Let's search 10 crystals of the CdI2 type for one whose Fermi velocity comes to 4.171 ×10⁵ m/s, within 0.100 ×10⁵ m/s, calculating one candidate at a time with PBE in CP2K 2026.2. For the structures, we used ones already relaxed with PBE+D3(BJ), a separate method from the one used here. What we have to start with is the mean atomic mass of each one:

| candidate | mean atomic mass (u) |
|---|---|
| TaS2 | 81.69 |
| PdS2 | 56.85 |
| VS2 | 38.35 |
| TiSe2 | 68.60 |
| RuS2 | 55.06 |
| MoS2 | 53.36 |
| PtTe2 | 150.09 |
| IrTe2 | 149.14 |
| VSe2 | 69.63 |
| ZrTe2 | 115.47 |

Because earlier results for crystals of the CdI2 type show a higher mean atomic mass mostly paired with a higher Fermi velocity, the mean atomic mass guides which candidate to try.

Our first calculation is for MoS2, which comes to 3.884 ×10⁵ m/s.

Below the target. Next is TiSe2, whose mean atomic mass is higher at 68.60 u, giving 4.187 ×10⁵ m/s.

Here we have it: this crystal is the one we wanted.